# Target mean nearest-neighbour distance for Ba2SiO4 (Pnma): search over pressure

At which pressure does the mean nearest-neighbour distance of Ba2SiO4 (Pnma) come to 1.914 Å, within 0.001 Å? Calculations with PET-OMAD-S in UPET are used to answer this. Runs can be performed at 0, 1.5, 3 and 6 GPa, and at no other setting.

Starting at 1.5 GPa, the calculation returns 1.926 Å.
It is known that pressure usually brings the atoms closer together. As the value was too high, the search moved to 6 GPa, and the result was 1.914 Å.
The result agrees with the target of 1.914 Å within the tolerance, so no further runs were made.